Finding the pressure at which NiCuTeSe (R3m) has the wanted volume per atom

Using PBEsol in SIESTA, we search for the pressure that brings the volume per atom of NiCuTeSe (R3m) to 16.980 Å³, accepting any result within 0.080 Å³. Only the settings 0, 4, 8 and 12 GPa are available for runs.

The first run, at 0 GPa, gives 17.557 Å³. Our current value was too high. Physics helps here: pressure lowers the volume per atom. That fixes the side of the next setting, 4 GPa, and the run there gave 16.929 Å³. That meets the target of 16.980 Å³ within the tolerance, which ends the search after two runs.